## Crystals that contain aluminium: screening for a target elastic constant C11

The task is to find which of 8 crystals that contain aluminium has an elastic constant C11 of 354 GPa, within 10 GPa. The elastic constant C11 is calculated for one candidate at a time with PBEsol in VASP. The candidates and their formation energy, as obtained in earlier calculations, are as follows.

```
candidate	structure	formation energy (eV/atom)
AlCo2Ag	P4/mmm	0.04
NbAlRhRu	P4mm	-0.62
ScAlSb2	P4/mmm	-0.39
ZnAlAsSe	R3m	-0.55
AlNiRhRu	F-43m	-0.31
Al3Cu	R-3m	-0.05
AlB3N4	P-43m	-1.12
AlGa2N3	I-4m2	-0.91
```

Previous results for crystals that contain aluminium point to an opposing tendency, namely that a higher formation energy mostly accompanies a lower elastic constant C11. This informs the choice. For AlNiRhRu, the first candidate, the calculation gave 276 GPa. Too low. Following the rule of thumb, AlGa2N3 was chosen next for its lower formation energy of −0.91 eV/atom, and it gave 377 GPa. Drawing a straight line through the previous two results pointed to a formation energy of about −0.77 eV/atom. Among those left, NbAlRhRu (−0.62 eV/atom) was closest. Its result was 338 GPa. The search ends here without a match. On the results so far and the rule that guided the search, the wanted crystal should have a formation energy between −0.91 eV/atom and −0.62 eV/atom, yet none of the untried candidates falls in that range. The closest result was that of NbAlRhRu, at 338 GPa.